Using SevenNet-0 in SevenNet, candidates from 13 crystals that contain barium are calculated one after another to find a maximum zone-centre phonon frequency without LO shift of 667 cm⁻¹, within 20 cm⁻¹. The table below lists the mean atomic mass, already known, for each candidate.

```
candidate             structure  mean atomic mass (u)
Ba2NbBiO6                P4/mmm                 67.25
BaSrHfNbO6                 Pmmm                 59.23
Ba2RuSnO6                P4/mmm                 59.04
Ba2TiNbSe6                P-3m1                 88.93
Ba2GaAuO4                P4/mmm                 75.67
BaZrO3         cubic perovskite                 55.31
BaSrZrSnO6                 Pmmm                 53.09
Ba2SrTi3O9                 P4mm                 43.32
Ba2SrCaCu4Bi4              C2/m                124.37
Ba3Ti2NbO9               P4/mmm                 49.64
BaLa2Cu2O6               I4/mmm                 58.02
Ba2BiSbS6                  C2/m                 79.78
BaHfTi2O7                  Imma                 47.60
```

Among crystals that contain barium, a higher mean atomic mass has mostly gone with a lower maximum zone-centre phonon frequency without LO shift in earlier results. The choice of candidates follows this trend.

1. For BaSrZrSnO6, the first candidate, the maximum zone-centre phonon frequency without LO shift comes out as 742 cm⁻¹.
2. The value lies above the target, so the search turns to a higher mean atomic mass and takes BaSrHfNbO6, at 59.23 u. This gives 675 cm⁻¹.

This crystal is the one the search was looking for, found after two runs.